**Finding the pressure that gives CoNi2Pd3Si3 (I-4m2) the wanted mean nearest-neighbour distance**

The question is at which pressure the mean nearest-neighbour distance of CoNi2Pd3Si3 (I-4m2) reaches 2.361 Å, within 0.002 Å. I answered it with PBEsol calculations in Quantum ESPRESSO. For reference, the setup only allows runs at 0, 3, 6 and 12 GPa.

At 3 GPa, the first calculation comes out at 2.373 Å. The current value is too high, and pressure usually brings the atoms closer together. That makes 12 GPa the sensible next step. It gave 2.340 Å. Drawing a straight line through the last two results puts the target at roughly 6.3 GPa. The closest available setting, 6 GPa, gives 2.361 Å. This one is inside the tolerance, which ends the search.

Here are all the runs described above, in the order I ran them:

```
pressure (GPa)  mean nearest-neighbour distance (Å)
3                                             2.373
12                                            2.340
6                                             2.361
```